Our aim is a maximum atomic spin moment of 1.954 μB for Fe2TeSe (Pmmn), within 0.006 μB. The setting to vary is the strain along [001] under uniaxial stress, and each run is a PBEsol calculation in CP2K. Runs can be done at -2.4, -1.6, -0.8 and 0 %, but not at any setting in between or beyond.

At 0 %, the first result is 1.971 μB. The first run used the setting at one end of the range, and its value came out too high. That leaves only settings on one side, so the next run uses -0.8 %. It gives 1.939 μB. The search ends without a match. The neighbouring settings -0.8 % and 0 % give results on either side of 1.954 μB, and neither falls within the tolerance. Closest is -0.8 %, at 1.939 μB. Drawing a straight line between them puts the target at roughly -0.43 %.